Goal: an ionisation energy of 4.545 eV, within 0.030 eV, among 12 films that contain arsenic. Candidates are run singly with PBE in CP2K. The calculations used structures previously relaxed with PBEsol.

For each candidate, the band gap is available from earlier calculations. The values are as follows.

```
candidate          crystal structure                    film  band gap (eV)
In3Sb2As(11-20)                 P3m1                   4.5 Å          1.217
BaZn2AsP(101)                      –   8 Å, P at the surface          0.712
AlInAsP(11-20)                   R3m                   4.1 Å          1.888
InBAs2(11-20)                   P3m1                   7.5 Å          0.462
ZnCdAsI(11-20)                   R3m                   8.9 Å          1.413
AlIn2Sb2As(100)                 Imm2                   8.8 Å          0.849
AuAsTe2(11-20)                  P3m1                   4.7 Å          0.223
Zr4As4C(100)                  I4/mmm                   9.3 Å          0.256
Ga4SbAsP2(11-20)                 R3m                  10.0 Å          0.638
In3As2P(110)                       –  13 Å, P at the surface          0.593
GaIn4SbAs4(11-20)                R3m                   6.5 Å          0.317
GaInAs2(11-20)                   R3m                   4.2 Å          1.619
```

For films that contain arsenic, earlier results link a larger band gap to a higher ionisation energy in most cases. This trend guides which candidate comes next.

First run: In3As2P(110), giving 4.974 eV. The value is too high. AuAsTe2(11-20), whose band gap is smaller at 0.223 eV, gives 4.540 eV. This is close enough to 4.545 eV. The crystal sought has been found after two runs.